**Matching a desired elastic constant C11 within crystals of space group P4/nmm that contain palladium**

Using UPET 0.3.1 at the PET-OMat-S level, we calculate the elastic constant C11 of 8 crystals of space group P4/nmm that contain palladium one at a time until a value of 256 GPa, within 6 GPa, is found.

The candidates are listed below together with their formation energy, as obtained in earlier calculations.

```
candidate,formation energy (eV/atom)
Ag2AuPdSn2,-0.18
EuPd2Ge2,-0.75
CoNiPd4,0.00
CoPdGe,-0.32
PdRuGe,-0.13
NiPd,0.01
SrGa2CdPd,-0.54
NiPd2IrGe2,-0.33
```

Previous results for crystals of space group P4/nmm that contain palladium reveal a positive correlation: those with a higher formation energy mostly exhibit a higher elastic constant C11. This informs the order of evaluation.

The search starts with Ag2AuPdSn2, yielding 100 GPa. As this falls short of the target, a crystal with a higher formation energy is chosen next: NiPd, with 0.01 eV/atom, which gives 265 GPa. A linear estimate based on the two latest results gives a formation energy of about 0.00 eV/atom. The closest remaining crystal, CoNiPd4 (0.00 eV/atom), yields 259 GPa. Agreement with 256 GPa is achieved within the tolerance, identifying this crystal as the one sought.